To identify a crystal with a maximum zone-centre phonon frequency without LO shift of 572.79 cm⁻¹ (tolerance 9.00 cm⁻¹) among 11 crystals of space group Imm2, SevenNet-0 calculations were run in SevenNet for one candidate at a time.

For all candidates, the mean atomic mass had been determined previously. The values are listed below.

```
candidate	mean atomic mass (u)
TaW3Si7Ge	83
Nb2PbS	106
Hf2Ti2NbN5	62
YScGaN3	41
MgHg2Te2S	119
AlGaInP3	51
KYCuO3	40
NbW3Si7Ge	76
VW3Si7Ge	73
ZrTi2SnO8	36
SrRu2PbO6	59
```

Among crystals of space group Imm2, earlier results showed that the maximum zone-centre phonon frequency without LO shift was mostly lower where the mean atomic mass was higher, and candidates were chosen accordingly. For NbW3Si7Ge, the first crystal calculated, the result was 334.27 cm⁻¹. The value was below the target. A crystal with a lower mean atomic mass, ZrTi2SnO8 at 36 u, was calculated next and yielded 731.91 cm⁻¹. Fitting a straight line to the last two points gave a mean atomic mass of roughly 52 u for the target. The candidate nearest to this, AlGaInP3 (51 u), gave 391.02 cm⁻¹. A linear estimate from the two most recent results put the target near a mean atomic mass of 43 u. The closest remaining candidate was YScGaN3, with 41 u, which yielded 566.76 cm⁻¹. This crystal met the requirement, and the search ended after four runs.